The task is to find the share of Ta replaced by V at which the mean nearest-neighbour distance of TaB (Cmcm) reaches 2.07 Å, to within 0.01 Å. Calculations with r2SCAN in VASP 6.6.1 are used to answer it. Only the settings 0, 25, 50, 75 and 100 % are available for calculation.

The initial run was made at 0 % and gave 2.14 Å.

Because the first setting was at the edge of the range and its value was too high, the remaining settings all lie in one direction. 50 % follows and returns 2.07 Å. That lies within tolerance, and no further runs are needed.